Using PBEsol in VASP, we look for the share of Be replaced by Mg at which the mean nearest-neighbour distance of BeTe (zinc blende) equals 2.792 Å to within 0.020 Å. Keep in mind that calculations can be run only at 0, 25, 75 and 100 %, so the answer has to be one of these settings.

Our starting point is 0 %, which gives 2.430 Å.

Because the first run already sat at the end of the range and came out too low, every remaining setting lies on one side of it. We therefore continued with 25 % and obtained 2.502 Å.

The last step went the right way but not far enough, so we go on to 75 %. It gives 2.590 Å.

The result moved toward the target without reaching it. Going further, to 100 %, gives 2.789 Å.

The result lies within the tolerance, which completes the search after four runs.